# Tuning the formation energy of Zn4Be2Se3S3 (Cm) by share of S replaced by Te

This section records a search for the share of S replaced by Te at which the formation energy of Zn4Be2Se3S3 (Cm) equals -0.78 eV/atom to within 0.01 eV/atom. All runs used PBEsol in GPAW. Calculations are possible at 0, 33.3, 66.7 and 100 % only, and at no other setting.

My first run was at 100 %, and the result is -0.50 eV/atom.

At the extreme setting used first, the result was too high. I therefore turned to the remaining side and ran 66.7 %, which gives -0.56 eV/atom.

That was the right direction, but not far enough. The next run, at 33.3 %, gives -0.66 eV/atom.

The last step went the right way but not far enough, so I ran 0 %, further on. It gives -0.79 eV/atom.

This is within the tolerance, so I ended the search here.

Between the runs, an interpolation puts exactly -0.78 eV/atom at about 2.6 %.